## Share of K replaced by Cs needed to reach a target density in KS (P-62m)

We look for the share of K replaced by Cs at which the density of KS (P-62m) equals 3.4 g/cm³, allowing a tolerance of 0.1 g/cm³. The answer comes from calculations with PBEsol in VASP 6.6.1. Calculations are available only at the following settings: 0, 16.7, 50, 83.3 and 100 %.

We begin at 50 %, where the calculation gives 2.8 g/cm³. That lies too low. To learn which way the value moves, a second run is made at 100 %. It gives 3.6 g/cm³. From the last two runs, a linear estimate places the target at roughly 88 %. The next run is at 83.3 %, the closest available setting, and yields 3.4 g/cm³. This meets the target within the tolerance, and the search stops after three runs.

The complete set of runs described here is given in the table that follows, in chronological order.

| share replaced (%) | density (g/cm³) |
|---|---|
| 50 | 2.8 |
| 100 | 3.6 |
| 83.3 | 3.4 |